Finding the share of Se replaced by Sb at which TeSe5 (P1) reaches a given lattice parameter c

Which share of Se replaced by Sb gives TeSe5 (P1) a lattice parameter c of 6.658 Å, to within 0.007 Å? Calculations with PBEsol in GPAW are used to find out. Consider only 0, 4, 10 and 20 %, since runs at any other setting are not possible here.

The run at 10 % returns 6.628 Å. Since the value is too low and one run does not fix the direction, a second point is taken at 4 %. It gives 6.636 Å.

The change was in the right direction but insufficient. Continuing to 0 % gives 6.654 Å. The result is within the tolerance of the target value, so no further run is needed. The search took three runs.

The complete sequence of runs is summarized below.

```
share replaced (%),c (Å)
10,6.628
4,6.636
0,6.654
```